At which pressure does the mean nearest-neighbour distance of Si3N4 (P6_3/m) reach 1.721 Å, within 0.001 Å? This is answered by calculations with r2SCAN in VASP 6.6.1. The setting can take only the values 0, 2.5, 5 and 7.5 GPa, and each run uses one of these.

We begin at 0 GPa, which yields 1.731 Å.

The value so far is too high. Since pressure usually brings the atoms closer together, the next setting is 5 GPa, which gives 1.721 Å.

This agrees with the target of 1.721 Å to within the tolerance, which ends the search after two runs.